We seek the biaxial strain in the (0001) plane that brings the minimum direct gap of NiO2 (P-3m1) to 1.58 eV, within 0.01 eV, using r2SCAN+rVV10 calculations in the unnamed code. Only the settings -1.5, -0.75, 0, +0.75 and +1.5 % are available for calculation.

First result, at +0.75 %, is 1.43 eV.

Since the value is too low and one run cannot show the direction, the next run is at -0.75 %. It gives 1.54 eV.

A straight line through the last two runs reaches the target at about -1.30 %. The nearest available setting is -1.5 %, which gives 1.58 eV.

The target is 1.58 eV, and this result is within the tolerance. Total: three runs.